**Which of the crystals of space group R3 has the wanted band gap**

Among 8 crystals of space group R3, we look for one whose band gap is 1.689 eV, to within 0.100 eV. Each candidate is calculated separately with PBE+U, using VASP. For reference, we list the mean nearest-neighbour distance of each candidate. These values come from earlier calculations.

```
candidate  mean nearest-neighbour distance (Å)
Mg2ZrSiO6                                 1.89
CoSbO3                                    2.06
Mg2SiGeO6                                 1.87
Zn2SiSnO6                                 1.89
Mg2SiSnO6                                 1.90
NiSbO3                                    2.05
HfZn2SiO6                                 1.88
Mg2TiSiO6                                 1.88
```

The choice is guided by what earlier results show for crystals of space group R3. Within this group, a larger mean nearest-neighbour distance mostly comes with a smaller band gap. We start the search with Mg2TiSiO6 and obtain 3.584 eV. We are above the target, and a crystal with a larger mean nearest-neighbour distance comes next: NiSbO3, at 2.05 Å. Its result is 1.696 eV. That matches the target of 1.689 eV, so this is the crystal we wanted, and the search is complete after two runs.